**Which biaxial strain in the (001) plane gives GaAs (zinc blende) the wanted minimum direct gap**

For GaAs (zinc blende), we vary the biaxial strain in the (001) plane and calculate the minimum direct gap with r2SCAN0 in VASP until it meets 1.64 eV, within 0.01 eV. A relaxation with PBE precedes these calculations and supplies the crystal structures. Our setup supports runs at -2, -1, 0 and +1 % only.

We start at 0 % and obtain 1.81 eV.
The value lies above the target. A single run gives no direction, so we try −1 % next and obtain 1.87 eV.
We turn back and run at +1 %, on the other side, which gives 1.64 eV.
This lies within the tolerance of the target, so the search ends here.